## Dependence of the strain normal to the plane of CrMo3N4 (P-6m2) on biaxial strain in the (0001) plane

The biaxial strain in the (0001) plane required for the strain normal to the plane of CrMo3N4 (P-6m2) to reach -0.4 %, within a tolerance of 0.1 %, is located by a series of PBEsol runs in the unnamed plane-wave code. Runs could be performed at -1.6, -0.8, +0.8 and +1.6 % only.

The first run, at -0.8 %, gives 0.4 %.

The current value was too high. Given that a crystal that is stretched in a plane usually gets thinner across it, a run at +0.8 % was carried out, and -0.4 % was found. The target of -0.4 % is thus met within the tolerance, and no further runs were required.